### Hf3N2O3 (Cmcm): dependence of the lattice parameter b on share of Hf replaced by Ge

Target: a lattice parameter b of 10.484 Å (tolerance 0.040 Å) for Hf3N2O3 (Cmcm), adjusted through the share of Hf replaced by Ge. Method: r2SCAN+rVV10, the unnamed code. Calculations are available only at 0, 33.3, 50, 83.3 and 100 %.

The first run, at 33.3 %, gives 10.326 Å.

The result lies below the target. A second run at 0 %, needed to establish the direction, gives 10.482 Å.

The deviation from the target of 10.484 Å is within the tolerance, and the search ends after two runs.